Calculations with PBE in the unnamed code locate the biaxial strain in the (11-20) plane that brings the mean nearest-neighbour distance of ZrHfAl4C5 (R3m) to 2.092 Å, within 0.002 Å. The computed data cover only the settings -3, -2, -1 and 0 %.

A first calculation at -2 % yields 2.060 Å.

It is known that stretching a crystal usually moves its atoms apart. As the value obtained so far is too low, -1 % is chosen next and yields 2.076 Å.

A straight line through the last two runs reaches the target at about 0.0 %, and the nearest available setting, 0 %, gives 2.092 Å.

This is within the tolerance of the target, and the search ends.